Pressure as a control on the basal-plane product of resistivity and mean free path of MoC (WC type)

The aim here is to find the pressure at which MoC (WC type) attains a basal-plane product of resistivity and mean free path of 15.383 ×10⁻¹⁶ Ω m², to within 0.020 ×10⁻¹⁶ Ω m². The basal-plane product of resistivity and mean free path is computed with PBE in VASP. Calculations are available only at the following settings: 0, 3, 6, 9 and 12 GPa.

Starting at 3 GPa, the result is 15.478 ×10⁻¹⁶ Ω m². As the result is too high and the direction of change is not yet known, a second calculation at 9 GPa follows, giving 15.272 ×10⁻¹⁶ Ω m².

A linear estimate from the last two results places the target near 5.8 GPa. We therefore run at 6 GPa, the closest available setting, and obtain 15.372 ×10⁻¹⁶ Ω m². With the result now inside the tolerance, the search ends. It required three runs in all.

For reference, all of these runs are collected in the following table in the order they were made.

| pressure (GPa) | basal-plane product of resistivity and mean free path (×10⁻¹⁶ Ω m²) |
|---|---|
| 3 | 15.478 |
| 9 | 15.272 |
| 6 | 15.372 |